To identify which of 13 crystals that contain tin had a shear modulus of 27.97 GPa within 3.00 GPa, the candidates were calculated individually with MACE-MPA-0 in MACE 0.3.16. Earlier calculations had already provided the formation energy for each candidate, as shown below.

```
candidate      structure  formation energy (eV/atom)
ZnCdSn4O10          Amm2                      -1.655
Sr6SnPbO2          Fm-3m                      -1.541
Si2Ge3Sn              Cm                       0.070
Si4Sn3C               Pm                       0.276
Cu3Sn               Pmmn                       0.005
Ba4HfNb2SnO12     P4/mmm                      -2.915
HfGe2SnO8           P2/m                      -2.218
Ge4SnPb3            Pmm2                       0.199
YMn6GeSn5          P-6m2                      -0.181
Ge3Sn2Pb3           P3m1                       0.219
Ag3Au3Sn2           Amm2                      -0.059
CuAg5Sn2            Pmm2                       0.015
CdCu2SnSe3S           Cm                      -0.391
```

In earlier results for crystals that contain tin, crystals whose formation energy was higher mostly had a lower shear modulus. Candidates were chosen with this in mind.

1. Cu3Sn was calculated first, and its shear modulus was found to be 35.51 GPa.
2. The value lay above the target, so the search moved to a higher formation energy. For Si4Sn3C, with 0.276 eV/atom, the calculation gave 26.17 GPa.

With this result the search was complete, as the crystal met the target.